The objective is a volume per atom of 13.56 Å³ for MnS2 (Pnnm), to within 0.01 Å³, by adjusting the strain along [100] under uniaxial stress. Each run is a PBEsol calculation in Quantum ESPRESSO. Only the following settings can be evaluated: -1.5, -0.75, 0, +0.75 and +1.5 %.

The starting point is +0.75 %. The result there is 13.52 Å³.
At this stage the result is too low. It is known that stretching a crystal usually gives it more volume. The search therefore moves to +1.5 %, where the value is 13.56 Å³.
This satisfies the tolerance, and the search is concluded.